This search asks which of 16 single layers that contain sulfur has a minimum direct gap of 1.07 eV to within 0.05 eV. Candidates are calculated one by one with PBEsol, using VASP. From earlier calculations, the candidates have the following mean nearest-neighbour distances.

```
candidate,mean nearest-neighbour distance (Å)
SiPbCS,2.03
Sb2Te2S,2.89
SnSO4,1.60
Ga8Te2Se5S,2.45
W3SeS5,2.41
NbS2I2,2.47
HfSn2Se5S,2.63
Hf4TiSnS12,2.49
Ge2Sb2S5,2.66
SbAsS3,2.59
CdSnSb2S6,2.45
SiSnCS,2.01
SnBiSbS4,2.76
NbS2Cl2,2.31
InBi2Sb3S9,2.66
SiGeCS,1.96
```

For single layers that contain sulfur, earlier results suggest that as the mean nearest-neighbour distance rises, the minimum direct gap tends to fall. That helps in choosing which candidate to try.

The search begins with SiGeCS. Its calculated minimum direct gap is 1.26 eV. This is too high, so we go to a crystal with a larger mean nearest-neighbour distance: SiPbCS, whose mean nearest-neighbour distance is 2.03 Å. It gives 0.57 eV. This is too low, so we go to a crystal with a smaller mean nearest-neighbour distance: SiSnCS, whose mean nearest-neighbour distance is 2.01 Å. It gives 1.10 eV. So this is the crystal that matches the target of 1.07 eV, and the search ends.